The search concerns which of 11 crystals that contain tellurium has a minimum direct gap of 2.37 eV to within 0.06 eV. Candidates are evaluated one by one using r2SCAN+rVV10 in VASP. Structural relaxation was performed separately, using r2SCAN+D3(BJ), before the properties were computed.

Known values of the mean atomic mass are given for all candidates in the following table.

```
candidate	structure	mean atomic mass (u)
Ga2In4TeSe5	Cm	93.43
WMoTeS3	Pm	83.93
TeH2O4	P2_12_12_1	27.66
GeSnBi4Te8	Cm	146.29
GaIn3Te4	Pm	115.57
Sb2Te3	R-3m	125.26
BiTeF	P6_3mc	118.53
Te6H2C7	P-1	56.78
Bi3SbTe6	Pm	151.43
Bi2Te2S	R-3m	141.04
Mo3TeSeS4	Cm	69.18
```

The choice of candidates is guided by earlier results for crystals that contain tellurium, in which those with a higher mean atomic mass mostly show a smaller minimum direct gap.

Calculation of the first candidate, Bi2Te2S, gives 0.55 eV. As the result is too low, TeH2O4 is calculated next, its mean atomic mass of 27.66 u being lower. It yields 2.34 eV. This result is within the tolerance, so this crystal was identified as the one sought.